To find which of 12 crystals of four elements reaches a formation energy of -1.027 eV/atom, to within 0.100 eV/atom, the candidates go through WC calculations in SIESTA 5.4.2 one at a time. Earlier calculations supply one number per candidate, the mean nearest-neighbour distance:

```
candidate           mean nearest-neighbour distance (Å)
NaSbSeO (R3m)                                    2.5657
Al2Ga3InAs6 (Cm)                                 2.4764
Ca2Zn2SO3 (Pmm2)                                 2.2081
Hf2ZnCdO6 (R3)                                   2.0529
HfTiPb2O6 (P4/mmm)                               2.1436
LaYAl2O6 (Imm2)                                  1.9846
Ti4Sn2CN (P-3m1)                                 2.3205
Zr2TiSiO8 (I-4)                                  1.8232
TaAlRhRu (P4mm)                                  2.6199
TiCoNi2Ge4 (Pm)                                  2.4085
RbLiCu2Te2 (P-3m1)                               2.8206
Ba6AgBiN2 (P-6m2)                                2.8761
```

Earlier results for crystals of four elements show that those with a larger mean nearest-neighbour distance mostly have a higher formation energy. This guides the choice of the next candidate.

Calculated first, RbLiCu2Te2 yields a formation energy of -0.536 eV/atom.

That is too high, so the next candidate should have a smaller mean nearest-neighbour distance: NaSbSeO, at 2.5657 Å. It gives -0.937 eV/atom.

The value lies within the tolerance, which makes this crystal the answer to the search.